Biaxial strain in the (111) plane required for a given mean nearest-neighbour distance in Ba2LiOsO6 (Fm-3m)

The biaxial strain in the (111) plane giving a mean nearest-neighbour distance of 2.1417 Å ± 0.0005 Å for Ba2LiOsO6 (Fm-3m) is sought. Runs are made with PBE in VASP. The available settings are limited to -0.75, 0, +0.75 and +1.5 %.

A first run at +0.75 % gives 2.1404 Å. Result so far: too low. It is known that stretching a crystal usually moves its atoms apart. Accordingly, +1.5 % was run next and gave 2.1418 Å. This is within the tolerance, and the search ends. The interpolated setting for 2.1417 Å is about +1.446 %.